## Minimum direct gap of AlAs (wurtzite) as a function of strain along [1-100] under uniaxial stress

The task is to determine the strain along [1-100] under uniaxial stress that brings the minimum direct gap of AlAs (wurtzite) to 2.518 eV, allowing a deviation of 0.020 eV. Each run is an HSE06 calculation in PySCF 2.15.1. Structural relaxation was carried out separately, with LDA, prior to these calculations. Consider only -0.75, 0, +0.75 and +1.5 %, since runs at any other setting are not possible here.

The run at 0 % returns 2.565 eV. Since the value is too high and one run does not fix the direction, a second point is taken at +1.5 %. It gives 2.398 eV. The line through the two most recent results meets the target at roughly +0.42 %. Rounded to an available setting, this is +0.75 %, giving 2.485 eV. The settings 0 % and +0.75 % are neighbours, and the target 2.518 eV lies between their results, but neither result is within the tolerance. The closer of the two is +0.75 %, with 2.485 eV. Linear interpolation between the two results reaches the target at about +0.44 %.